We seek the biaxial strain in the (001) plane at which the in-plane stress of Ge4Se5S3 (C2) comes to 0.353 GPa, within 0.080 GPa. Each run is a calculation with SevenNet-l3i5 in SevenNet. The settings open to calculation are -2, -1, +1 and +2 %.

The first run, at -2 %, gives -0.868 GPa.

The current value is too low. Since more stretching needs more tensile stress, the setting should move accordingly. The next run uses +1 %. Its value is 0.398 GPa.

The tolerance is satisfied. The search therefore ends.

Interpolation puts the setting for exactly 0.353 GPa at about +0.89 %.